Selecting from crystals of space group R3m by mean nearest-neighbour distance

The aim was to find, among 8 crystals of space group R3m, a crystal with a mean nearest-neighbour distance of 2.5020 Å within 0.0050 Å. Calculations used r2SCAN+D3(BJ) in GPAW, one candidate after another.

The mean atomic mass of each candidate is known and given in the table.

| candidate | mean atomic mass (u) |
|---|---|
| MoTeS | 85.20 |
| TiMoS4 | 45.34 |
| GaTe | 98.66 |
| GaS | 50.89 |
| GaSe | 74.35 |
| WS2 | 82.65 |
| SnP | 74.84 |
| AlGaSbAs | 73.35 |

We guided the choice by a trend seen in earlier results for crystals of space group R3m. Those with a higher mean atomic mass mostly show a larger mean nearest-neighbour distance.

The first candidate is GaTe. Its mean nearest-neighbour distance is 2.5428 Å. The result exceeds the target. MoTeS, with its lower mean atomic mass of 85.20 u, gives 2.5169 Å. The linear estimate for the mean atomic mass is 77.46 u. Among those left, SnP is closest, at 74.84 u. Its value is 2.5297 Å. The result for SnP moved away from the target, against the rule of thumb. The mean atomic mass is not all that counts. To lower the result, we chose AlGaSbAs, whose mean atomic mass is lower (73.35 u). This gives 2.5023 Å. It is therefore the crystal we were looking for. The search took four runs.